I want to know at which strain along [111] under uniaxial stress the volume per atom of Ba (bcc) comes to 58.790 Å³, within 0.100 Å³. To find out, I run PBEsol calculations in the unnamed code. For this question, I am limited to -2.4, -1.2, 0, +1.2 and +2.4 %.

The first run, at 0 %, gives 58.177 Å³. My result is too low at this point. Since stretching a crystal usually gives it more volume, the next setting should be +1.2 %. It gives 58.790 Å³. This is within the tolerance, so the search ends here.